## Cr6InSi (Pm-3): reaching a target density of states near the Fermi level by varying the biaxial strain in the (001) plane

At which biaxial strain in the (001) plane does the density of states near the Fermi level of Cr6InSi (Pm-3) reach 0.64 states/eV per atom, within 0.01 states/eV per atom? We answer this with calculations using r2SCAN in VASP 6.6.1. The runs are limited to -2, -1, 0, +1 and +2 %.

We start at 0 %. The result is 0.61 states/eV per atom. This value is too low. One run does not show which way to go. So we make a second run at +2 %. It gives 0.67 states/eV per atom. A straight line through the last two runs reaches the target at about +1.0 %. The nearest available setting is +1 %. It gives 0.64 states/eV per atom. The value lies within the tolerance. We stop after three runs.